### Selection of a crystal by formation energy from crystals of space group Cm

Among 13 crystals of space group Cm, one with a formation energy of -1.15 eV/atom, within 0.08 eV/atom, was sought. Candidates were calculated one after another with rSCAN in VASP. Earlier calculations had already given the volume per atom for every candidate. These values are shown in the table.

```
candidate,volume per atom (Å³)
Ta3SbN4O4,13.5
Al4As3P,22.2
ZrHfPb2Se6,32.0
WMoSbAsP2,17.0
In4As3P,27.7
WMoSb2P2,18.1
MgTaVO6,11.6
Ta3NbN4O4,13.6
Ta3BiN4O4,14.2
Ga4As3P,22.1
WMoAs2P2,15.8
In2AsP,27.0
Ta3VN4O4,13.0
```

Among crystals of space group Cm, a larger volume per atom had mostly gone with a higher formation energy in earlier results. The search used this as a guide, within crystals of space group Cm only. The search began with WMoAs2P2, which gave -0.30 eV/atom. Since the value exceeded the target, Ta3VN4O4 was chosen for its smaller volume per atom of 13.0 Å³. Its result was -1.98 eV/atom. From the last two points, a straight line gave about 14.4 Å³ for the volume per atom at the target. Ta3BiN4O4, with 14.2 Å³, was nearest among those left and gave -1.53 eV/atom. The search, aimed at -1.15 eV/atom, stopped with no candidate left to try in the indicated range. The data collected and the rule guiding the search put the volume per atom of the wanted crystal between 14.2 Å³ and 15.8 Å³. The closest value obtained was -1.53 eV/atom, for Ta3BiN4O4.